For ZnCd2C3N6 (C2/m), the biaxial strain in the (010) plane is varied until the calculated band gap equals 2.753 eV within 0.010 eV. All runs use r2SCAN in the unnamed plane-wave code. Calculations are available only at the settings -1, 0, +1 and +2 %.

The search begins at +2 %, where the result is 2.549 eV.

The result of the first run, made at an end of the range, is too low. Only settings on one side are left, and 0 % comes next, giving 2.731 eV.

The last step went in the right direction but not far enough, so the next run is made further on, at -1 %. It gives 2.755 eV.

That result is within the tolerance, and the search is complete after three runs.

The table below lists all runs described above, in the order in which they were carried out.

```
strain (%)  band gap (eV)
2                   2.549
0                   2.731
-1                  2.755
```